## Screening crystals that contain aluminium by shear modulus

Target: a shear modulus of 49 GPa, within 3 GPa. Candidates: 13 crystals that contain aluminium. I calculate them one by one with PET-MAD-S 1.6, in UPET 0.3.1. From previous calculations, the candidates have the following volumes per atom:

| candidate | structure | volume per atom (Å³) |
|---|---|---|
| Al4Cd2Se5S3 | Cm | 21.53 |
| Mg5AlIn | C2/m | 21.99 |
| AlIn2SbAs2 | Imm2 | 28.62 |
| Lu4AlGaIn4N10 | Pm | 12.02 |
| InAlSb2 | R3m | 32.14 |
| Al2PN | Cm | 14.70 |
| Ta3Al2C5 | C2/m | 10.53 |
| AlInTe2 | R-3m | 28.60 |
| AlGa2In3N6 | Cm | 13.19 |
| YTi2AlN4 | P-42m | 12.93 |
| Al3B2As2P3 | R3m | 17.76 |
| Al3Mo2 | I4/mmm | 15.38 |
| Ti2AlGa | Pmmm | 15.76 |

Among crystals that contain aluminium, a larger volume per atom has mostly gone with a lower shear modulus in earlier results. This guides my choice.

1. First candidate: YTi2AlN4. Result: 72 GPa.
2. The result is above the target, so the next pick has a larger volume per atom. That is Ti2AlGa, with 15.76 Å³, and it gives 68 GPa.
3. A linear estimate gives a volume per atom of about 29.20 Å³. Among the remaining candidates, AlIn2SbAs2 is closest with 28.62 Å³. It gives 26 GPa.
4. A straight line through the last two results puts the target at a volume per atom of about 21.58 Å³. Of those left, Al4Cd2Se5S3 comes nearest, at 21.53 Å³. It gives 31 GPa.
5. Below target. The next choice is Al3B2As2P3, with a smaller volume per atom of 17.76 Å³, giving 64 GPa.

I found no match. From the results so far and the rule behind the search, the crystal I want should have a volume per atom between 17.76 Å³ and 21.53 Å³, but none of the untried candidates falls in that range. The closest was Al3B2As2P3, at 64 GPa.